Matching a desired band gap within a set of crystals that contain selenium

Among 9 crystals that contain selenium, I looked for one with a band gap of 0.98 eV within 0.09 eV, calculating the band gap with TPSS in VASP 6.6.1 for one candidate at a time. Before these calculations, I had relaxed all structures with r2SCAN.

The table below gives the known mean atomic mass of every candidate.

\begin{tabular}{lrr}
\hline
candidate & structure & mean atomic mass (u) \\
\hline
Hg5SeS4 & Imm2 & 121.0 \\
Ga2CdSe4 & I-4 & 81.1 \\
Mg2SeS & Pmmn & 39.9 \\
ZrHfSnSe6 & P3m1 & 95.8 \\
Hg5Te4Se & Imm2 & 159.2 \\
Cd2SeS & I2\_12\_12\_1 & 84.0 \\
BiSbSe3 & Immm & 113.5 \\
Al2CdSe4 & I-4 & 68.9 \\
Cd4Te3Se & R3m & 113.9 \\
\hline
\end{tabular}

For crystals that contain selenium, previous results indicate that the band gap is mostly smaller when the mean atomic mass is higher. This guided my selection.

My first calculation was for Hg5SeS4, giving 0.00 eV. That is too low. Moving to a lower mean atomic mass, I calculated Cd2SeS, whose mean atomic mass is 84.0 u, and found 0.98 eV. This crystal is therefore the one I was looking for.